**Target mean nearest-neighbour distance within crystals of two elements**

Sought among 14 crystals of two elements: a mean nearest-neighbour distance of 3.328 Å, within 0.060 Å. Candidates are calculated one at a time with SevenNet-0+D3(BJ) in SevenNet.

The candidates with their known mean atomic mass:

| candidate | mean atomic mass (u) |
|---|---|
| Sr2Si (Pnma) | 67.78 |
| NaI (rock salt) | 74.95 |
| HfO2 (P4_2/mnm) | 70.16 |
| MgS (P6_3mc) | 28.18 |
| GaSe (P-6m2) | 74.35 |
| InAs (wurtzite) | 94.87 |
| SiO2 (P4_12_12) | 20.03 |
| BaSe (rock salt) | 108.15 |
| ZrO2 (rutile) | 41.07 |
| ZrS3 (P2_1/m) | 46.85 |
| SiO2 (I4_1/amd) | 20.03 |
| NaCl (rock salt) | 29.22 |
| InN (wurtzite) | 64.41 |
| InP (zinc blende) | 72.90 |

The search is guided by earlier results for crystals of two elements: where the mean atomic mass is higher, the mean nearest-neighbour distance is mostly larger as well.

1. InP first. Its mean nearest-neighbour distance comes out as 2.550 Å.
2. Since the result falls short, the next pick has a higher mean atomic mass: BaSe at 108.15 u, yielding 3.291 Å.

Match found after two runs: this crystal meets 3.328 Å within tolerance.